Which biaxial strain in the (001) plane gives Ti3Al8Mo (Imm2) a strain normal to the plane of 1.17 %, within 0.20 %? Each run is an r2SCAN calculation in VASP 6.6.1. Calculations can be done at -3, -1.5, +1.5 and +3 % only.

Initial setting +1.5 % gives −1.11 %. The value so far is too low. Since a crystal that is stretched in a plane usually gets thinner across it, the next setting is −1.5 %, which gives 1.12 %. This meets the target within the tolerance, and no further runs are needed.